Using UPET 0.3.1 with PET-OMat-S, we change the biaxial strain in the (001) plane for Sc5Al2N7 (C2/m) until its volume per atom lies within 0.010 Å³ of 10.508 Å³. Only -1.5, -1, -0.5 and 0 % are available as settings for the runs.

Starting point: 0 %, giving 10.731 Å³. The current result is too high. Because stretching a crystal usually gives it more volume, the step goes to −1 %. It gives 10.584 Å³. The linear estimate from the last two runs is about −1.52 %, so the next run is at −1.5 %, the closest available setting: 10.512 Å³. That meets the target 10.508 Å³ within the tolerance. Search complete after three runs.